Target: volume per atom of In2SiGeO7 (Cm) equal to 13.14 Å³ within 0.01 Å³, varying biaxial strain in the (001) plane. Method MACE-MPA-0, code MACE. The setting can only take the values 0, +0.8, +1.6 and +2.4 %.

At +2.4 % the result is 13.23 Å³. Current result: too high. Stretching a crystal usually gives it more volume, so the correction points one way, and +0.8 % is the next run. It gives 13.05 Å³. Fitting a line through the last two results puts the target near +1.60 %. I ran the nearest setting, +1.6 %: 13.14 Å³. That is close enough to 13.14 Å³ to be within the tolerance, so no further runs are needed.